### Finding the biaxial strain in the (001) plane that gives Ru3WO8 (P2/m) a chosen mean nearest-neighbour distance

We want the biaxial strain in the (001) plane at which Ru3WO8 (P2/m) has a mean nearest-neighbour distance of 1.9405 Å. A deviation of up to 0.0006 Å is acceptable. The calculations use PBEsol in GPAW. Only the settings 0, +1.5, +3 and +4.5 % are open to us.

The search starts at 0 %, which gives 1.9275 Å. So far the value is too low. We know that stretching a crystal usually moves its atoms apart. The search therefore moves to +3 %. The result is 1.9357 Å.

The last two runs define a straight line. That line hits the target at roughly +4.8 %. The run at +4.5 %, the nearest setting, gives 1.9403 Å. The result is close enough to 1.9405 Å. The search is complete after three runs.